## Matching a wanted ionisation energy within films with (10-10) faces that contain sulfur

Which of 13 films with (10-10) faces that contain sulfur has an ionisation energy of 5.6 eV, within 0.1 eV? We calculate the ionisation energy one candidate at a time with r2SCAN in VASP 6.6.1. Earlier calculations give the band gap of each candidate:

```
candidate	crystal structure	film	band gap (eV)
Zr2HfS6(10-10)	P-3m1	8.1 Å	1.569
MgCd5SeS5(10-10)	P31m	18.6 Å	2.104
MgZn3Cd2S6(10-10)	P31m	5.9 Å	2.953
ZnPbSeS(10-10)	P6_3mc	3.4 Å	1.764
HgS(10-10)	wurtzite	3.6 Å	1.164
BeS(10-10)	wurtzite	14.8 Å	4.024
ZnHgS2(10-10)	P6_3mc	10.2 Å	1.050
MgS(10-10)	P6_3mc	3.5 Å	1.584
Cd2SeS(10-10)	P6_3mc	7.3 Å	1.473
Mg3Se2S(10-10)	P-3m1	9.8 Å	1.077
MgPb3S4(10-10)	R-3m	5.8 Å	0.492
CdS(10-10)	wurtzite	7.1 Å	2.018
CdPbSeS(10-10)	P6_3mc	3.6 Å	1.714
```

For films with (10-10) faces that contain sulfur, earlier results link a larger band gap to a higher ionisation energy in most cases. Candidates are picked with this in mind.

First, MgZn3Cd2S6(10-10): the result is 6.4 eV. Since the value is above the target, we turn to CdS(10-10), with a smaller band gap of 2.018 eV. It returns 6.2 eV. Too high. The next choice is HgS(10-10), whose band gap of 1.164 eV is smaller, and its result is 5.6 eV. That meets the target of 5.6 eV within the tolerance. The search ends here, after three runs.